I want the band gap of Sr2ZrSnO6 (P4/m) to come to 3.06 eV, within 0.02 eV, and I search for the biaxial strain in the (001) plane that achieves this with PBEsol calculations in VASP. Keep in mind that the calculations cover just -1, 0, +1 and +2 %. Values in between were not computed.

Starting at 0 %, I obtain 3.30 eV. The value is above the target. With a single run I cannot tell the direction, so I try -1 % next and get 3.41 eV. A straight line through the last two runs reaches the target at about +2.2 %. The nearest setting available is +2 %, and it gives 3.06 eV. This meets the target of 3.06 eV within the tolerance, and the search stops.